Our question concerns TiS (NiAs type): for which strain along [1-100] under uniaxial stress is its density of states near the Fermi level equal to 0.530 states/eV per atom, within a tolerance of 0.007 states/eV per atom? We answer it by calculation, using the unnamed code with r2SCAN. Only the settings -3.6, -2.4, -1.2 and 0 % are available for the calculations.

To begin with, we try -1.2 %, and the result is 0.583 states/eV per atom. The result exceeds the target. With only one point, the right direction is unknown, so a second calculation follows at -3.6 %. It gives 0.479 states/eV per atom.

A linear estimate from the last two runs places the target near -2.4 %. The closest setting we can use is -2.4 %, and there the result is 0.532 states/eV per atom. This lies within the tolerance, and we stop the search at this point.